For Sc3In2N5 (I4/mmm), we seek the biaxial strain in the (001) plane that yields a maximum zone-centre phonon frequency without LO shift of 583.5 cm⁻¹ to within 2.0 cm⁻¹, by means of PET-OMat-S calculations in UPET. No settings other than -3, -2, -1 and 0 % were included in the calculations.

At −1 %, the first run returns 594.0 cm⁻¹. As the result lies above the target and the direction of change is not yet known, a second calculation is carried out at −2 %. It gives 582.1 cm⁻¹. Agreement with 583.5 cm⁻¹ is thus achieved within the tolerance, concluding the search after two runs. The interpolated setting for exactly 583.5 cm⁻¹ is approximately −1.88 %.